The aim is to find the biaxial strain in the (0001) plane for which Zn3HgTe2S2 (P3m1) has a mean nearest-neighbour distance of 2.4816 Å, with a tolerance of 0.0004 Å. Each run is a calculation with Stillinger-Weber in LAMMPS. Keep in mind that runs exist for -1.5, -1, -0.5 and 0 % only.

At 0 %, the first run gives 2.4844 Å. Given that the value is too high and that stretching a crystal usually moves its atoms apart, the appropriate next setting is -1 %. It yields 2.4785 Å. From a linear estimate based on the last two runs, the target should lie at about -0.47 %. Running at -0.5 %, the closest available setting, gives 2.4815 Å. The result lies within the tolerance, and no further runs are needed.

For reference, all of these runs are collected in the following table, in the order they were carried out.

```
strain (%)  mean nearest-neighbour distance (Å)
0                                        2.4844
-1                                       2.4785
-0.5                                     2.4815
```